At which biaxial strain in its plane does the mean nearest-neighbour distance of SnSeS (single layer) reach 2.6323 Å, within 0.0020 Å? I answer this with PBEsol calculations in GPAW. I can only run the calculations at 0, +1, +2 and +3 %, so the answer must be picked from these settings.

At 0 %, the first result is 2.6230 Å. The value so far is too low. Since stretching a crystal usually moves its atoms apart, I know which side to search on, and I try +1 % next. It gives 2.6333 Å.

That is within the tolerance, which ends the search. Exactly 2.6323 Å would lie at about +0.90 %, interpolating between the runs.